Among 11 crystals that contain gallium, one with a density of 4.6 g/cm³ is sought. The tolerance is 0.1 g/cm³. Candidates are calculated one after another with PBE in VASP.

The mean atomic mass is known for all candidates. The table lists it.

```
candidate    structure  mean atomic mass (u)
Sc7GaN8           P2/m                    31
AlGa2BAs2N2       P3m1                    44
AlGa2In3Sb6       P3m1                   103
V4GaNi4Si3       P-43m                    49
GaAuTe2           Cmmm                   130
LaGa2Pd           Cmmm                    96
Ga2NiSe4         I-42m                    73
GaTlAsP           Pmm2                    95
GaIn3Sb2As2         Cm                   101
AlGa4P5           Imm2                    46
AgGaS2           I-42d                    60
```

Within crystals that contain gallium, the density is mostly higher where the mean atomic mass is higher. This rule from earlier results directs the search.

The first run is for AlGa2In3Sb6. It gives 5.2 g/cm³. This result is too high. A crystal with a lower mean atomic mass is therefore next. This is GaTlAsP, with a mean atomic mass of 95 u. It gives 6.1 g/cm³. The result for GaTlAsP moved away from the target, against the rule of thumb. So the mean atomic mass is not all that counts. The search goes on. Since the result is above the target, AgGaS2 is chosen next for its lower mean atomic mass of 60 u. Its result is 4.5 g/cm³. This is within the tolerance. This crystal is the one sought.